**Screening of crystals of space group I4mm that contain silicon by volume per atom**

Task: among 9 crystals of space group I4mm that contain silicon, find one with a volume per atom of 14.084 Å³ ± 0.200 Å³. Candidates are calculated one by one with CHGNet 0.3.0 in the chgnet package.

Already available for all candidates is the mean atomic mass:

| candidate | mean atomic mass (u) |
|---|---|
| TbRhSi3 | 69 |
| CeCu2SiGe | 74 |
| Rb2SiI5Br | 101 |
| WSiGe | 95 |
| Ni3IrSi2Ge2 | 71 |
| WSiO5 | 42 |
| LaPtSi3 | 84 |
| TiCoNiSi6 | 37 |
| SmPtSi3 | 86 |

The selection was guided by earlier results for crystals of space group I4mm that contain silicon, according to which those with a higher mean atomic mass mostly have a larger volume per atom.

1. For CeCu2SiGe, taken first, the volume per atom is found to be 16.992 Å³.
2. The value exceeds the target. A lower mean atomic mass is chosen, that of TbRhSi3 (69 u), giving 17.073 Å³.
3. The result for TbRhSi3 moved away from the target, against the rule of thumb. The mean atomic mass is therefore not all that counts. The search is continued. To bring the value down, WSiO5 is calculated (mean atomic mass 42 u, lower): 15.067 Å³.
4. Above target, hence a candidate with a lower mean atomic mass: TiCoNiSi6 (mean atomic mass 37 u) gives 14.118 Å³.

With this result the search ends, since this crystal is the one being looked for.